Which of the crystals of space group P-3m1 reaches the wanted transverse speed of sound

This section describes a search among 11 crystals of space group P-3m1 for a transverse speed of sound of 2.4 km/s, within a tolerance of 0.1 km/s. Each candidate was calculated in turn with PET-OMat-S as implemented in UPET. For each candidate, the mean nearest-neighbour distance is already known from earlier calculations, as listed below.

```
candidate   mean nearest-neighbour distance (Å)
InPdSn2                                    2.79
Sc2HfN3                                    2.24
Cu2AuSn3                                   2.67
La2TeS2                                    2.96
Sc5FeN6                                    2.20
ZnFe2HgSb4                                 2.63
Nb2N3                                      1.86
Ti4Cr2CN                                   2.26
Co6AgIr                                    2.48
CuPtSn2                                    2.69
NiAg                                       2.58
```

Earlier results for crystals of space group P-3m1 show that those with a larger mean nearest-neighbour distance mostly have a lower transverse speed of sound. We use this to guide the choice of candidates.

For the first candidate, Sc2HfN3, the calculation yields a transverse speed of sound of 4.7 km/s. Since the result is too high, we moved to a larger mean nearest-neighbour distance and calculated CuPtSn2 (2.69 Å), obtaining 1.5 km/s. A linear estimate from the last two results places the target near a mean nearest-neighbour distance of 2.56 Å. The closest remaining candidate is NiAg, at 2.58 Å, which gives 1.9 km/s. A straight line through the last two results puts the target at a mean nearest-neighbour distance of about 2.44 Å. Of the candidates left, Co6AgIr comes nearest (2.48 Å), and it gives 2.4 km/s. This crystal therefore meets the requirement, and no further candidates need to be calculated.